Which biaxial strain in the (0001) plane gives Zr4CN3 (R-3m) the mean nearest-neighbour distance we want?

For Zr4CN3 (R-3m), the aim is a mean nearest-neighbour distance of 2.285 Å, within 0.002 Å. The question is what biaxial strain in the (0001) plane gets there, and PBEsol calculations in VASP 6.6.1 answer it. Runs are possible at -2.4, -1.2, 0, +1.2 and +2.4 %, and at no other settings.

To begin with, a calculation at +1.2 % yields 2.297 Å. It is well established that stretching a crystal usually moves its atoms apart. Given that the current value is too high, -1.2 % is the natural next choice, and it yields 2.273 Å. A linear estimate puts the target at about 0.0 %. With 0 % as the closest available setting, the calculation returns 2.285 Å. That is within the tolerance, so the search ends after three runs.